Among 11 crystals of space group C2 that contain sulfur, we seek one with a lattice parameter c of 8.5433 Å (within 0.0900 Å). Candidates are calculated singly, with PBE in SIESTA, until one meets this. The mean atomic mass of each candidate is known already. The values are these:

```
candidate  mean atomic mass (u)
SiGe3S8                   41.87
Sc4Se2SO3                 41.78
SiGe2SnS8                 45.71
Li4C2SO5                  13.65
SiSn3S8                   53.39
Li4SiCS6                  21.68
InAgTeS                   95.59
SiGeSn2S8                 49.55
Si2SnS6                   40.80
In4SeS5                   69.86
Na4SiCS6                  27.03
```

Among crystals of space group C2 that contain sulfur, a higher mean atomic mass has mostly gone together with a larger lattice parameter c in earlier results, and this is used to choose among the candidates.

For the first candidate, SiSn3S8, the lattice parameter c comes out at 8.6645 Å. The result is above the target. We therefore move to a lower mean atomic mass and take SiGeSn2S8 (49.55 u), which gives 8.5059 Å. That matches the target, 8.5433 Å, and the search ends here.